Goal: find the thickness of a film with (10-10) faces at which YAuSn (P6_3mc) has a work function of 4.404 eV, give or take 0.009 eV. Method: r2SCAN in VASP. These runs start from structures that PBE had already relaxed. The runs are limited to the following settings: 4.1, 8.2, 12.2 and 16.3 Å.

Starting at 12.2 Å gives 4.576 eV. Above target. To see which way to go, the next run is at 8.2 Å, with 4.539 eV. That moved toward the target but fell short. The next run, at 4.1 Å, gives 4.406 eV. That is within the tolerance, so the search stops here.